**Locating a given density among crystals of two elements**

Among 14 crystals of two elements, a crystal with a density of 6.0 g/cm³, to within 0.3 g/cm³, was sought. Candidates were calculated one after another with r2SCAN, using the unnamed plane-wave code.

The mean atomic mass of each candidate was already known and is listed in the following table.

```
candidate	mean atomic mass (u)
PbO (P6_3/mmc)	112
Hf3Ge2 (P4/mbm)	136
SrRe (R-3m)	137
Al2Cu (I4/mcm)	39
SiC (wurtzite)	20
BiN3 (Fm-3m)	63
GaN (zinc blende)	42
GeTe (R3m)	100
SrO (NiAs type)	52
HgTe (P3_121)	164
NbC (rock salt)	52
AlFe (CsCl type)	41
AlCu3 (Cu3Au type)	54
ZnS (P1)	49
```

Earlier results for crystals of two elements showed that those with a higher mean atomic mass mostly had a higher density, and this guided the choice of candidates.

BiN3 was calculated first, and its density was found to be 9.3 g/cm³. To lower the result, a candidate with a lower mean atomic mass was selected, namely SiC (20 u). It gave 3.2 g/cm³. The value lay below the target, so the search moved to a higher mean atomic mass. For AlCu3, with 54 u, the calculation gave 7.5 g/cm³. A linear estimate based on the last two results gave a mean atomic mass of about 42 u. The candidate GaN, with 42 u, was closest and resulted in 6.1 g/cm³. This crystal satisfied the requirement of 6.0 g/cm³, and the search closed after four runs.